The electron affinity of films with (001) faces and a search for a target value

Here the question is which of 12 films with (001) faces has an electron affinity of 4.6 eV, within 0.1 eV. To answer it, I calculate the electron affinity with PBEsol in GPAW, one crystal at a time. For the structures themselves I relied on a prior relaxation with PBE.

The following table lists the band gap for every candidate, as known from earlier calculations.

| candidate | crystal structure | film | band gap (eV) |
|---|---|---|---|
| Ge3SO5(001) | – | 11 Å, S at the surface | 1.6 |
| KNa2I3(001) | – | 11 Å, Na at the surface | 3.3 |
| TaNO(001) | P2_1/c | 10.3 Å | 1.8 |
| Si2Ge3O10(001) | – | 7 Å, Si at the surface | 0.4 |
| LiO2(001) | Pnnm | 5.3 Å | 0.4 |
| Rb2KI3(001) | – | 11 Å, Rb at the surface | 3.9 |
| TiGe2O6(001) | C2 | 5.9 Å | 2.8 |
| SiGeO4(001) | P2_1/c | 9.4 Å | 2.6 |
| Ba2SnO4(001) | I4/mmm | 20.2 Å | 2.3 |
| ZrGeO4(001) | – | 11 Å, O at the surface | 3.4 |
| RuTe2(001) | Pa-3 | 12.9 Å | 0.3 |
| WPbO4(001) | I4_1/a | 6.1 Å | 3.5 |

Among films with (001) faces, a larger band gap mostly goes with a smaller electron affinity, as earlier results show. This tells me which candidate to try. I start with LiO2(001), whose electron affinity comes out as 4.3 eV. The value falls short of the target, so I move to RuTe2(001), whose band gap of 0.3 eV is smaller. The calculation gives 4.6 eV. That matches the target of 4.6 eV, and I stop after two runs.